**Transverse strain of CoCu2SnSe4 (Fmm2) as a function of strain along [001] under uniaxial stress**

This section determines the strain along [001] under uniaxial stress for which the transverse strain of CoCu2SnSe4 (Fmm2) is 1.2 % within 0.1 %. All runs use PBEsol in VASP 6.6.1. Runs are available at -3, -1.5, +1.5 and +3 % and at no intermediate or further settings.

A first run at -1.5 % results in 0.6 %. It is known that a crystal that is stretched in one direction usually shrinks across it. With the current value too low, this points to -3 % as the next setting. The run gave 1.2 %. This is sufficiently close to the target of 1.2 %, so the search ends after two runs.